From 9 crystals of space group P-43m that contain antimony, a crystal with a bulk modulus of 43.01 GPa, within 2.00 GPa, was sought. Each candidate was calculated individually with PET-OMat-S in UPET.

Earlier calculations had given the formation energy of every candidate. These values are collected in the following table.

```
candidate,formation energy (eV/atom)
Ga4SbAs3,-0.261
Al3GaSb4,-0.144
Al4Sb3As,-0.210
AlGa3Sb4,-0.141
Si3Sb4,0.211
LuY3Ni4Sb4,-0.898
Ga4SbP3,-0.292
ZrTi3Co4Sb4,-0.671
Ga3InSb4,-0.122
```

The choice was guided by earlier results for crystals of space group P-43m that contain antimony, in which a higher formation energy mostly went with a lower bulk modulus.

The first candidate was ZrTi3Co4Sb4, for which the bulk modulus came out as 132.77 GPa.

As the last result was too high, the search moved to a higher formation energy and took Si3Sb4 (0.211 eV/atom), giving 43.48 GPa.

This crystal met the requirement, and the search ended after two runs.